A crystal with an elastic constant C13 of 66.29 GPa within 5.00 GPa is sought among 9 crystals of space group I4/mmm. The calculations, performed one candidate at a time, employ PBEsol in the unnamed code. Earlier calculations provide the volume per atom for every candidate, as summarised in the following table.

```
candidate  volume per atom (Å³)
CuPd3                    13.842
Ba3Bi2O6                 18.951
Mg                       22.501
ZrTiGe                   17.812
Nb2VCN2                  10.114
TiNbAl2                  16.018
AlAg2                    15.996
NiCu2Ag                  12.386
HfTaGe                   17.886
```

Within crystals of space group I4/mmm, a larger volume per atom has mostly been found together with a lower elastic constant C13 in previous results, and this observation informs which candidate is examined next. The first candidate is NiCu2Ag, with a calculated elastic constant C13 of 150.94 GPa. The value lies above the target. The next candidate, Ba3Bi2O6, has a larger volume per atom of 18.951 Å³ and gives 35.17 GPa. A linear estimate places the target at a volume per atom of about 17.186 Å³. Among the candidates still available, ZrTiGe (17.812 Å³) lies nearest and returns 67.92 GPa. This crystal is therefore the one sought, and the search ends after three runs.